We used PySCF 2.15.1 with WC to work out which biaxial strain in its plane gave BiSbTe2Se (single layer) an electron affinity of 3.924 eV, allowing 0.020 eV either way. Before any of this, the crystal structures had been relaxed with PBE. Only the settings -1, 0, +1 and +2 % are admissible for the calculations.

We started at 0 % and got 3.764 eV. The value was below the target, but a single point did not show the direction, so we tried −1 % next and got 3.587 eV.

We drew a straight line through the last two points, which hit the target near +0.9 %. We ran at +1 %, the closest setting we had, and got 3.928 eV. That landed within the tolerance, which ended the search.